This section searches 11 crystals of space group P6_3/mmc for a maximum zone-centre phonon frequency without LO shift of 761.3 cm⁻¹, with a tolerance of 20.0 cm⁻¹. We compute the maximum zone-centre phonon frequency without LO shift of one candidate after another with PBEsol in VASP 6.6.1.

Earlier calculations give the volume per atom of each candidate, as the following table lists.

```
candidate,volume per atom (Å³)
Ag3Pt,16.1
RbAuTe,32.9
Nb2Al3Ni,14.6
CsMgBr3,31.9
CaMoN2,11.0
CsMgCl3,27.6
ReB2,9.0
CsMgI3,39.8
K3Mo2IO7,19.4
YOs2,17.5
ScTi2N,14.6
```

The choice of the next candidate follows a trend seen in earlier results for crystals of space group P6_3/mmc: a larger volume per atom mostly comes with a lower maximum zone-centre phonon frequency without LO shift.

For CsMgBr3, our first candidate, the calculation yields 328.6 cm⁻¹. We are below the target and move to Ag3Pt, whose volume per atom of 16.1 Å³ is smaller. This gives 190.2 cm⁻¹. The rule of thumb fails for Ag3Pt, whose result lies further from the target. The volume per atom therefore does not determine everything, and we carry on. We are below the target and move to ReB2, whose volume per atom of 9.0 Å³ is smaller. This gives 799.9 cm⁻¹. The last two results, joined by a straight line, point to a volume per atom of about 9.4 Å³. Of the candidates left, CaMoN2 (11.0 Å³) comes closest, and its calculation returns 752.4 cm⁻¹. The result meets the target of 761.3 cm⁻¹, so this crystal is the one sought.